Here we search for the biaxial strain in the (001) plane that gives YSc6InN8 (Pmm2) a density of 5.02 g/cm³, to within 0.01 g/cm³. The calculations are done with PBE, using VASP. Only the following settings are open to us for calculations: -0.75, 0, +0.75 and +1.5 %. Any answer must come from one of these.

The search starts at 0 %, where the result is 5.00 g/cm³. At this point the result is too low. Here a basic fact helps us: stretching a crystal usually lowers its density. Following it, we choose -0.75 % for the next run and obtain 5.06 g/cm³. The search ends without a matching setting. The target of 5.02 g/cm³ lies between the results for -0.75 % and 0 %, which are neighbouring settings, but neither result is within the tolerance. The closer of the two is 0 %, with 5.00 g/cm³. A straight line between the two results would reach the target at about -0.25 %.